The aim was to find, among 10 crystals of space group Pm-3, a crystal whose formation energy equals -0.085 eV/atom to within 0.020 eV/atom. Each candidate was calculated in turn using PBE in CP2K. The mean atomic mass, which is already known for every candidate, is listed below.

| candidate | mean atomic mass (u) |
|---|---|
| V6RuGe | 59.9 |
| Nb6AlIn | 87.4 |
| Mo6SnPb | 112.7 |
| PtIrMo6 | 120.4 |
| V6FeGe | 54.3 |
| V6OsGe | 71.1 |
| Ta6GeSn | 159.6 |
| Ta6SnPb | 176.5 |
| Nb6SnPb | 110.4 |
| AlInMo6 | 89.7 |

The selection relied on a trend seen in earlier results for crystals of space group Pm-3, in which a higher mean atomic mass usually accompanies a higher formation energy.

1. The initial candidate was V6FeGe, whose formation energy came out at -0.220 eV/atom.
2. The result lies below the target. The next candidate, AlInMo6, has a higher mean atomic mass (89.7 u) and gave 0.001 eV/atom.
3. Linear estimation from the two most recent results points to a mean atomic mass of about 75.9 u. Among the remaining crystals, V6OsGe, with 71.1 u, is closest and gave -0.320 eV/atom.
4. A linear estimate based on the two latest results puts the target near a mean atomic mass of 84.7 u. The nearest remaining candidate is Nb6AlIn, with 87.4 u, which yielded -0.076 eV/atom.

As the value lies within the tolerance, this is the crystal sought, found after four runs.